## Finding the biaxial strain in the (11-20) plane that gives AlGaO3 (R3c) the maximum zone-centre phonon frequency without LO shift we want

At what biaxial strain in the (11-20) plane does the maximum zone-centre phonon frequency without LO shift of AlGaO3 (R3c) reach 685.32 cm⁻¹, to within 3.00 cm⁻¹? In this example we answer that question with PBEsol calculations in VASP. We are limited to a fixed set of settings here, namely -2, -1, 0, +1 and +2 %, so no other values can be chosen.

We begin at 0 %, which gives 702.49 cm⁻¹. The value is too high, but with only one run we do not yet know which direction to take. A second run at −2 % gives 740.28 cm⁻¹. The last two runs define a straight line, which crosses the target near +0.9 %. The closest setting on offer is +1 %. It gives 692.37 cm⁻¹. We moved in the right direction, but not by enough. The next run is further on, at +2 %, and gives 685.13 cm⁻¹. This is near enough to 685.32 cm⁻¹, so we stop after four runs.